# Selecting one of the crystals of space group P3m1 that contain germanium by its bulk modulus

The aim was to find, among 8 crystals of space group P3m1 that contain germanium, a crystal whose bulk modulus is 210.5 GPa to within 6.0 GPa. Each candidate was calculated separately using MACE-MPA-0 in MACE 0.3.16.

From earlier calculations, the formation energy is already available for all candidates:

```
candidate	formation energy (eV/atom)
MnFe2PtGe2	-0.16
Si3Ge2Sn	0.07
Ni2Ru5Si2Ge2	-0.23
SiGePb	0.28
Si11Ge	0.00
Si5Ge5Pb2	0.19
Si8Ge3Sn	0.06
Ni6Ru2Si3Ge	-0.39
```

For crystals of space group P3m1 that contain germanium, previous results indicate that the formation energy and the bulk modulus tend to move in opposite directions: where the formation energy is higher, the bulk modulus is mostly lower. This informs the order of candidates.

The calculation for Si5Ge5Pb2, the first candidate, gives 61.8 GPa.

The value is too low. Moving to a lower formation energy, the next candidate was Ni6Ru2Si3Ge, with -0.39 eV/atom, and it gave 209.2 GPa.

With this result, the crystal sought has been found, after two runs.